**Screening point defects in crystals that contain nitrogen for change in volume per atom**

Calculations with PET-OMAD-S in UPET, carried out for one candidate at a time, are used to find which of 12 point defects in crystals that contain nitrogen has a change in volume per atom of 2.4 % within 0.2 %.

The table below lists the distance to the site's neighbours of each candidate, taken from earlier calculations.

| candidate | crystal structure | defect | mean distance to neighbours (Å) |
|---|---|---|---|
| Ga2PN | P3m1 | Te-doped, cell of 36 atoms | 2.535 |
| Sc3InN | P4/mmm | 16.7% O, −0.5% biaxial strain in the (001) plane | 2.233 |
| Al2Ga2AsPN2 | P2 | Sb-doped, cell of 32 atoms | 2.524 |
| HfTiN2 | P-3m1 | 16.7% Ta | 2.193 |
| ZrTi5N6 | P-3m1 | 16.7% B | 2.273 |
| Sc3Ga2InN6 | Cm | Zn-doped, cell of 24 atoms | 2.221 |
| YSc4N5 | R-3m | 20% C | 2.321 |
| ZnGeN2 | P3m1 | 25% Bi | 2.268 |
| InN | rock salt | P-doped, cell of 32 atoms | 2.499 |
| TiMoN2 | P-6 | W-doped, cell of 36 atoms | 2.102 |
| ZrTi2N3 | I4/mmm | Nb-doped, cell of 30 atoms | 2.215 |
| AlGaInN3 | Cm | 8.33% S, +1.5% biaxial strain in the (11-20) plane | 2.393 |

Earlier results for point defects in crystals that contain nitrogen show that those with a larger distance to the site's neighbours mostly have a larger change in volume per atom. This trend guides the choice of candidates.

1. W-doped TiMoN2 is taken first and gives 0.0 %.
2. The value lies below the target. The search therefore moves to Sc3InN with 16.7% O, with a larger distance to the site's neighbours of 2.233 Å, and obtains -0.2 %.
3. The calculation for Sc3InN with 16.7% O contradicts the rule of thumb, moving the result away from the target. Other factors besides the distance to the site's neighbours play a role, and the search continues. As the result falls short of the target, the next candidate has a larger distance to the site's neighbours. This is AlGaInN3 with 8.33% S, at 2.393 Å, which gives 2.7 %.
4. As the result exceeds the target, the next candidate has a smaller distance to the site's neighbours. This is YSc4N5 with 20% C, at 2.321 Å, which gives 2.2 %.

This crystal is therefore the one sought, and the search ends.